Among 11 crystals with the wurtzite structure, one is sought with a minimum direct gap of 0.495 eV, within 0.100 eV. Since each minimum direct gap must be calculated with PW91 in VASP 6.6.1, the candidates are taken one by one.

Earlier calculations give the volume per atom for each candidate, as shown below.

```
candidate,volume per atom (Å³)
ZnSe,23.6
ZnO,12.3
CuCl,19.9
AlAs,23.5
ZnTe,29.5
BN,6.0
InP,26.4
GaAs,23.7
ZnS,20.2
AlN,10.6
GaN,11.8
```

For crystals with the wurtzite structure, earlier results indicate that a larger volume per atom mostly goes with a smaller minimum direct gap, and the choice of candidates is guided by this.

The first candidate is GaN, and its minimum direct gap comes out as 1.727 eV. Since the value lies above the target, ZnO follows, with its larger volume per atom of 12.3 Å³. It yields 0.747 eV. The result exceeds the target. The next candidate therefore has a larger volume per atom: CuCl (19.9 Å³), which gives 0.587 eV. With this value the target of 0.495 eV is met within the tolerance, and this crystal is taken as the one sought.